Tuning the volume per atom of Mg (hcp) through the biaxial strain in the (10-10) plane

The volume per atom of Mg (hcp) should come to 22.974 Å³, within 0.060 Å³. Runs with EAM in LAMMPS 22 Jul 2025 search for the biaxial strain in the (10-10) plane that gives it. The only available settings are 0, +1.5, +3 and +4.5 %.

A first run at +3 % yields 23.752 Å³.

Because stretching a crystal usually gives it more volume, a value that is too high points to +1.5 % as the next setting. It gives 23.355 Å³.

The linear estimate from the last two runs is about +0.1 %, so the next run is at 0 %, the nearest setting: 22.942 Å³.

The target, 22.974 Å³, is reached within tolerance, so the search ends here after three runs.